# Band gap of W2Te3Se (P-3m1) as a function of pressure

Calculations with PBE+D3(BJ) in VASP are used to find the pressure at which W2Te3Se (P-3m1) attains a band gap of 0.497 eV, to within 0.007 eV. Calculations are available only at the settings 0, 1, 2 and 4 GPa.

The first run, at 2 GPa, gives 0.468 eV. The value is below the target, but one result cannot show how the setting should change. A second run at 1 GPa gives 0.496 eV. This value lies within the tolerance of the target, so the search stops here.